### Determination of the isotropic strain that yields a prescribed width of the top valence band in Si (diamond)

For Si (diamond), the isotropic strain giving a width of the top valence band of 4.40 eV within 0.02 eV is searched for, using r2SCAN as implemented in the unnamed code. The settings considered here are restricted to -3, -2.5, -1.5, -1, -0.5 and 0 %.

The search is begun at 0 %, where 4.00 eV is found. The first calculation used the setting at one end of the range and gave a value below the target. The search was accordingly restricted to the remaining side, where -1 % yielded 4.13 eV.

From a straight line through the two most recent results, the target is expected at about -3.08 %. The run is made at -3 %, the nearest available setting, and gives 4.41 eV. The target is thus reached within the tolerance, and the search was completed after three runs.